At which share of Ga replaced by Al does the volume per atom of Ga2O3 (C2/m) come to 10.08 Å³, within 0.07 Å³? This is determined here with PBE calculations carried out in CP2K. It should be kept in mind that the runs are restricted to the settings 0, 25, 50, 75 and 100 %.

The first calculation, at 50 %, gives 10.46 Å³. This is too high, and a single run does not show which way the setting should move, so a second run is made at 25 %. It gives 10.67 Å³.

By a linear estimate from the two most recent runs, the target lies at about 95 %. The calculation at the nearest available setting, 100 %, gives 9.63 Å³. A straight line through the last two results reaches the target at about 68 %. The nearest available setting is 75 %, which gives 10.04 Å³. This is close enough to the target to end the search, which took four runs in total.

The table below lists all of the runs described above, in the order in which they were carried out.

```
share replaced (%),volume per atom (Å³)
50,10.46
25,10.67
100,9.63
75,10.04
```